The question is which share of In replaced by Sc brings the volume per atom of InN (zinc blende) to 14.6 Å³, within 0.1 Å³. Calculations with r2SCAN in VASP answer it. Runs are available only at 0, 25, 50, 75 and 100 %.

The first run, at 75 %, gives 14.8 Å³. Since the value is too high and a single run gives no direction, the next run is at 25 %. Result: 15.4 Å³.

A straight line through the last two runs reaches the target at about 92 %. The nearest available setting, 100 %, gives 14.6 Å³. The result lies within tolerance. Total: three runs.

The table gives every run in chronological order.

```
share replaced (%)  volume per atom (Å³)
75                                  14.8
25                                  15.4
100                                 14.6
```